Which of 14 point defects in crystals that contain antimony has a change in volume per atom of −2.48 %, within 0.20 %? To find out, the change in volume per atom is calculated with rVV10 in the unnamed plane-wave code, one candidate at a time.

For every candidate, the distance to the site's neighbours is known from previous calculations, as the following table shows.

```json
[
  {"candidate": "GeSb2S4", "crystal structure": "R3m", "defect": "Mg-doped, cell of 28 atoms", "mean distance to neighbours (Å)": 2.68},
  {"candidate": "SnSb4Se7", "crystal structure": "P-3m1", "defect": "Bi-doped, cell of 48 atoms", "mean distance to neighbours (Å)": 3.01},
  {"candidate": "SbTe", "crystal structure": "P-3m1", "defect": "Sn-doped, cell of 48 atoms", "mean distance to neighbours (Å)": 3.19},
  {"candidate": "Bi3SbTe5Se", "crystal structure": "R3m", "defect": "I-doped, cell of 40 atoms", "mean distance to neighbours (Å)": 3.25},
  {"candidate": "BiSb5Te6Se3", "crystal structure": "Cm", "defect": "Cd-doped, cell of 30 atoms", "mean distance to neighbours (Å)": 3.02},
  {"candidate": "ScGeSbTe4", "crystal structure": "R3m", "defect": "Sn-doped, cell of 28 atoms", "mean distance to neighbours (Å)": 3.19},
  {"candidate": "InGe2SbTe5", "crystal structure": "P3m1", "defect": "B-doped, cell of 36 atoms", "mean distance to neighbours (Å)": 2.23},
  {"candidate": "Bi2Sb2Te5S", "crystal structure": "Cm", "defect": "Sn-doped, cell of 30 atoms", "mean distance to neighbours (Å)": 3.17},
  {"candidate": "NbSbS4", "crystal structure": "P-6m2", "defect": "25% Ge", "mean distance to neighbours (Å)": 2.54},
  {"candidate": "GeSb2Te3S", "crystal structure": "R3m", "defect": "Bi-doped, cell of 28 atoms", "mean distance to neighbours (Å)": 3.04},
  {"candidate": "GeSb4Te6S", "crystal structure": "P-3m1", "defect": "Ti-doped, cell of 48 atoms", "mean distance to neighbours (Å)": 2.90},
  {"candidate": "GeSb2Te4", "crystal structure": "R3m", "defect": "Hf-doped, cell of 28 atoms", "mean distance to neighbours (Å)": 2.95},
  {"candidate": "Bi5SbTe3Se3", "crystal structure": "P3m1", "defect": "6.67% Co", "mean distance to neighbours (Å)": 2.62},
  {"candidate": "GaGe2SbTe5", "crystal structure": "P3m1", "defect": "In-doped, cell of 36 atoms", "mean distance to neighbours (Å)": 3.10}
]
```

The choice is guided by a trend seen in earlier results for point defects in crystals that contain antimony: those with a larger distance to the site's neighbours mostly have a larger change in volume per atom as well. First in line is Sn-doped SbTe, with a calculated change in volume per atom of −0.28 %. Being too high, the result points towards a smaller distance to the site's neighbours, so Mg-doped GeSb2S4 is tried next. Its distance to the site's neighbours is 2.68 Å, and it yields −1.73 %. Drawing a straight line through the two latest results suggests a distance to the site's neighbours of roughly 2.42 Å. The nearest remaining candidate is NbSbS4 with 25% Ge, at 2.54 Å, which yields −2.76 %. On a linear estimate from the last two results, the target lies at a distance to the site's neighbours near 2.58 Å. Bi5SbTe3Se3 with 6.67% Co, with 2.62 Å, is the closest of the remaining crystals and gives −2.60 %. With that, the target of −2.48 % is met within the tolerance, and the search has found its crystal after four runs.